The question: at which thickness of a hydrogen-capped film with (110) faces does the minimum direct gap of SiC (zinc blende) reach 1.994 eV, within 0.040 eV? Calculations with PBE+D3(BJ) in VASP answer it. The atomic positions and cells had already been relaxed with LDA. Runs are available only at 4.6, 6.1, 7.7 and 9.2 Å.

First run: at 4.6 Å, the result is 2.850 eV. The search starts at the edge of the range of settings. That first value is already too high. So every remaining candidate lies on one side. Next comes 6.1 Å. The result is 2.441 eV. The last step helped but fell short. Going on to 7.7 Å gives 2.174 eV. The direction was correct. The step was too short. At 9.2 Å, further along, the value is 2.008 eV. This meets the target within the tolerance. The search took four runs.